## Finding the share of Pb replaced by Sn that gives PbS (rock salt) a chosen longitudinal speed of sound

I want to find the share of Pb replaced by Sn at which PbS (rock salt) has a longitudinal speed of sound of 3.81 km/s, within 0.04 km/s. For this I use PBEsol in GPAW. I can only run the calculation at 0, 25, 50, 75 and 100 %, so I will restrict the search to these settings.

My first calculation is at 75 %. It gives 4.22 km/s. The result lies above the target, and a second run is needed to find the direction. At 100 % it comes out at 4.48 km/s. A straight line through the last two runs reaches the target at about 36 %. The nearest setting available is 25 %, which gives 3.80 km/s. This is close enough to the target of 3.81 km/s, and the search ends after three runs.